Using PBEsol in GPAW 26.7.0, we look for the biaxial strain in the (001) plane at which SiGe3 (Cm) has a density of 4.79 g/cm³, give or take 0.02 g/cm³. The settings we can compute are limited to -3, -1.5, 0, +1.5 and +3 %.

At 0 %, the first run gives 4.60 g/cm³.

The value so far is too low. Since stretching a crystal usually lowers its density, the next setting to try is −1.5 %, which gave 4.70 g/cm³.

Drawing a straight line through the last two results puts the target at about −2.8 %. We run at −3 %, the closest setting available, and get 4.80 g/cm³.

That is within the tolerance, so the search stops here.